Here is the search for a minimum direct gap of 0.7 eV, within 0.1 eV, among 15 crystals of space group P-3m1. Each candidate was calculated in turn with HSEsol in VASP. Before these calculations, I relaxed the structures with PBEsol. The mean atomic mass was already known for every candidate, as listed below.

```json
[
  {"candidate": "SrCd2P2", "mean atomic mass (u)": 74.9},
  {"candidate": "LuGa2InO6", "mean atomic mass (u)": 52.5},
  {"candidate": "SrCd2As2", "mean atomic mass (u)": 92.5},
  {"candidate": "Mg3Sb2", "mean atomic mass (u)": 63.3},
  {"candidate": "Sr3SO2", "mean atomic mass (u)": 54.5},
  {"candidate": "Cs2PtC2", "mean atomic mass (u)": 97.0},
  {"candidate": "ScAl2BiO6", "mean atomic mass (u)": 40.4},
  {"candidate": "ScAl3O6", "mean atomic mass (u)": 22.2},
  {"candidate": "La2SO2", "mean atomic mass (u)": 68.4},
  {"candidate": "Ga2O3", "mean atomic mass (u)": 37.5},
  {"candidate": "ScGa2InO6", "mean atomic mass (u)": 39.5},
  {"candidate": "SrZn2P2", "mean atomic mass (u)": 56.1},
  {"candidate": "ScIn2BiO6", "mean atomic mass (u)": 58.0},
  {"candidate": "Pb6SeS5", "mean atomic mass (u)": 123.5},
  {"candidate": "Lu2InN3", "mean atomic mass (u)": 84.5}
]
```

The guide here was a trend from earlier results for crystals of space group P-3m1, in which a higher mean atomic mass mostly comes with a smaller minimum direct gap. Starting with ScAl2BiO6, I got a minimum direct gap of 3.6 eV. To bring the value down, I chose SrCd2As2, with a higher mean atomic mass of 92.5 u, and it gave 0.9 eV. A straight line through the last two results puts the target at a mean atomic mass of about 96.4 u. Of the candidates left, Cs2PtC2 comes nearest (97.0 u), and it gave 1.9 eV. That moved away from the target. So for Cs2PtC2 the mean atomic mass alone doesn't decide it. With the result too high, Pb6SeS5 came next because of its higher mean atomic mass (123.5 u). It gave 0.7 eV. The target is met by Pb6SeS5, with 0.7 eV, and the search needed four runs.